**Dependence of the transverse strain of CoPtSiGe (P2_1) on the strain along [100] under uniaxial stress**

Calculations with PBE, performed in VASP, are used to find the strain along [100] under uniaxial stress at which CoPtSiGe (P2_1) has a transverse strain of 0.593 %, allowing a deviation of 0.100 %. Calculations are available only at the settings -2.4, -1.2, +1.2 and +2.4 %.

A first calculation at -2.4 % gives a value of 1.071 %.

At this stage the value was too high. It is known that a crystal that is stretched in one direction usually shrinks across it. The search therefore turned to -1.2 %, and the result was 0.534 %.

This is close enough to the target of 0.593 %, and the search stops.